**Setting the mean nearest-neighbour distance of ZrHf2Ti2N5 (Imm2) by adjusting the biaxial strain in the (100) plane**

At what biaxial strain in the (100) plane does ZrHf2Ti2N5 (Imm2) reach a mean nearest-neighbour distance of 2.1777 Å, to within 0.0010 Å? Calculations with LDA in SIESTA answer this. We can run calculations at -1.6, -0.8, 0, +0.8 and +1.6 % and at no other settings.

The first run, at 0 %, gives 2.1711 Å. The value so far is too low. Since stretching a crystal usually moves its atoms apart, the next run moves to +0.8 %, which gives 2.1750 Å. A linear estimate from the last two runs gives about +1.35 %. The nearest setting we can use is +1.6 %, and it yields 2.1778 Å. That is close enough to the target of 2.1777 Å, and the search stops after three runs.